The task is to find the pressure at which the density of InAs (zinc blende) reaches 5.716 g/cm³, within 0.020 g/cm³. We answer this with PBEsol calculations in Quantum ESPRESSO. Only the settings 0, 1.5, 3 and 4.5 GPa can be used for runs.

Our first setting is 0 GPa. The result is 5.585 g/cm³. So far the result is too low, and pressure raises the density. The search therefore moves to 3 GPa, on the side that corrects this, and obtains 5.858 g/cm³.

A linear estimate based on the last two runs points to about 1.4 GPa. At 1.5 GPa, the closest setting available, we obtain 5.727 g/cm³. With that, the target is reached within the tolerance and the workflow stops.